**Band gap across crystals that contain calcium: finding a crystal with a set value**

Using the unnamed code and r2SCAN, the band gap of 13 crystals that contain calcium is calculated candidate by candidate until one reaches 3.45 eV within 0.20 eV. Already available for each candidate is its mean atomic mass, as listed here.

```
candidate             mean atomic mass (u)
Ca2InN (Cmcm)                           52
Sr2CaRu3O9 (P4/mmm)                     44
Ca2SF2 (P-3m1)                          30
Ba2SrCaAg4Bi4 (C2/m)                   139
Sr4Ca2Li3Pt3 (P1)                       86
Ca3Mg3N4 (C2)                           25
Ca2Ge3O8 (C2/m)                         33
SrCaTi2O6 (P4mm)                        32
BaCaSn2O6 (P4/mmm)                      51
CaCdBi4O12 (Pm)                         66
Sr2CaMgCu4As4 (C2/m)                    66
Ca2H3NO6 (P-62m)                        16
Ca4Cl5F3 (Pm)                           33
```

Since earlier results for crystals that contain calcium show that a higher mean atomic mass mostly comes with a smaller band gap, the mean atomic mass serves as a guide.

The first candidate is Sr2CaMgCu4As4, whose band gap comes out as 0.00 eV. As the value falls short of the target, the next candidate should have a lower mean atomic mass. This is Ca2H3NO6, at 16 u, which gives 3.37 eV. That result matches the target of 3.45 eV, and the search stops after two runs.